## Setting the mean nearest-neighbour distance of ZrHfSe4 (P-3m1) by biaxial strain in the (0001) plane

The aim is the biaxial strain in the (0001) plane at which the mean nearest-neighbour distance of ZrHfSe4 (P-3m1) comes to 2.688 Å, within 0.001 Å. The runs use PBE+D3(BJ) in VASP. Only the settings 0, +0.75, +1.5 and +2.25 % can be computed.

At 0 %, the first run yields 2.676 Å.
The value so far is too low. Since stretching a crystal usually moves its atoms apart, the next run uses +0.75 %, which gives 2.682 Å.
A straight line through the two latest results meets the target near +1.50 %, so the next run uses +1.5 % and gives 2.688 Å.
Result: +1.5 %, giving 2.688 Å, which meets the target after three runs.

Each run mentioned above appears in the table below, earliest first.

```
strain (%)  mean nearest-neighbour distance (Å)
0                                         2.676
0.75                                      2.682
1.5                                       2.688
```